We are looking for a crystal with a volume per atom of 16.16 Å³, within 0.60 Å³, among 15 crystals of space group P4_2/mnm. The volume per atom of each candidate is calculated with PBE in VASP 6.6.1, one by one.

The mean atomic mass of every candidate is already known:

| candidate | mean atomic mass (u) |
|---|---|
| ScNi4Sb2 | 75 |
| Nb6V4Pt5 | 116 |
| ZrO2 | 41 |
| V10Pd4Ru | 69 |
| Nb2ZnSe6 | 81 |
| MgNb2Se6 | 76 |
| MnF2 | 31 |
| YV4Si2 | 50 |
| WO2 | 72 |
| Y3Al2 | 64 |
| CuH2 | 22 |
| YCr4Ge2 | 63 |
| Cr2TeO6 | 36 |
| VO2 | 28 |
| BeO | 13 |

The choice is guided by a pattern seen earlier in crystals of space group P4_2/mnm. Those whose mean atomic mass is higher mostly have a larger volume per atom.

MnF2 goes first, and its volume per atom comes out at 13.48 Å³. The result is below the target, so we turn to a crystal with a higher mean atomic mass, namely YV4Si2 (50 u), which gives 15.94 Å³. This is the crystal we were looking for.